Among 12 crystals that contain sulfur, the one with a band gap of 2.799 eV, within 0.100 eV, is sought. Candidates are calculated one after another with HSE06, using VASP. The crystal structures were relaxed beforehand with PBEsol, a different method from the one used for these values. Known values of the mean atomic mass for all candidates are given in the table.

| candidate | structure | mean atomic mass (u) |
|---|---|---|
| Cd4TeSeS2 | Pm | 90.0 |
| AuAsS | Pnma | 101.3 |
| LiScSeS | P-6m2 | 40.7 |
| Sn2SeS | P2_1/m | 87.1 |
| GaInAu2S4 | P222_1 | 88.3 |
| GeSnTeS | R3m | 87.8 |
| Hf2Sn2SeS7 | P1 | 74.8 |
| Cd3HgSeS3 | P3m1 | 89.1 |
| Na6SeS2 | I4/mmm | 31.2 |
| CuBS2 | I-42d | 34.6 |
| BiSbS3 | C2 | 85.4 |
| W2SeS6O3 | Cmmm | 57.3 |

In selecting candidates, use was made of the observation that crystals that contain sulfur with a higher mean atomic mass mostly have a smaller band gap, according to earlier results.

For the first candidate, BiSbS3, the band gap comes out as 1.376 eV.

To raise the result, a candidate with a lower mean atomic mass is selected: W2SeS6O3 (57.3 u), giving 0.000 eV.

Contrary to the rule of thumb, W2SeS6O3 gives a value further from the target. The mean atomic mass is therefore not the sole factor, and the search goes on. Since the result is too low, Na6SeS2 is chosen next for its lower mean atomic mass of 31.2 u. Its calculated value is 3.277 eV.

From the last two results, a linear estimate gives a mean atomic mass of roughly 35.0 u. The nearest remaining candidate, CuBS2, has 34.6 u and gives 2.772 eV.

This crystal is therefore the one sought.